### InAg (Pm): volume per atom against share of Ag replaced by Au

Runs in VASP with PBEsol are used to find the share of Ag replaced by Au at which the volume per atom of InAg (Pm) comes to 21.016 Å³, to within 0.004 Å³. The choice is restricted to 0, 60, 80 and 100 %.

The first run, at 80 %, gives 21.007 Å³.
That is too low, and one run does not show which way to go. A second run at 60 % gives 20.969 Å³.
Further from the target than before. Reversing direction, the run at 100 % gives 21.016 Å³.
The result is within the tolerance. The search is complete after three runs.